At which strain along [100] under uniaxial stress does TiSnPb2O6 (P4mm) reach a minimum direct gap of 2.208 eV, to within 0.005 eV? This is settled by PBEsol calculations run in Quantum ESPRESSO. Only -3, -2, -1 and 0 % are available as settings for the runs.

The search starts at 0 %, which gives 2.224 eV. With the starting run at the edge of the range and its value too high, all remaining candidates lie on one side. Result for −2 %: 2.180 eV. A straight line through the last two runs reaches the target near −0.7 %. The nearest available setting is −1 %, which gives 2.205 eV. Close enough to 2.208 eV. Done after three runs.